Calculations with PBE in CP2K were used to find the share of O replaced by Te that brings the mean nearest-neighbour distance of SrO (rock salt) to 2.76 Å within 0.06 Å. Within this data set, the setting takes the values 0, 25, 50, 75 and 100 % only.

The search starts at 75 %, with a result of 3.25 Å. Since the result exceeds the target and one run does not indicate the direction, a second calculation was made at 25 %. It yields 2.90 Å.

A straight line through the last two runs reaches the target at about 5 %. The nearest available setting is 0 %, which gives 2.60 Å. The target of 2.76 Å lies between the results for the neighbouring settings 0 % and 25 %, but neither is within the tolerance. The closest is 25 %, with 2.90 Å. Linear interpolation between the two results reaches the target at about 13 %.